**How the biaxial strain in the plane normal to [001] controls the band gap of TiO2 (anatase)**

The target is a band gap of 2.39 eV for TiO2 (anatase), with a tolerance of 0.02 eV. The setting to be varied is the biaxial strain in the plane normal to [001]. All runs use LDA in the unnamed code. Runs are possible at -3, -2.4, -1.8, -1.2, -0.6 and 0 %, and at no other setting.

The first run, at 0 %, gives 2.08 eV. The value from the first run is too low. That run used the outermost setting, so nothing lies further in that direction. We therefore turn to -1.2 %, and obtain 2.23 eV.

A linear estimate from the last two results points to about -2.48 %. We take the closest setting, -2.4 %, and obtain 2.38 eV. The result is close enough to 2.39 eV. The search is complete after three runs.